## Finding the pressure that gives BAs (zinc blende) a desired mean nearest-neighbour distance

We ask at which pressure the mean nearest-neighbour distance of BAs (zinc blende) reaches 2.041 Å, within 0.003 Å, and answer this with GFN1-xTB calculations in tblite. Runs are available at 0, 4, 8, 12 and 16 GPa and at no other settings.

At 8 GPa, the starting point, the result is 2.009 Å. The value so far is too low. Since pressure usually brings the atoms closer together, the next run moved to 0 GPa, which gave 2.039 Å. This is close enough to 2.041 Å to satisfy the tolerance, and the search stops at this point.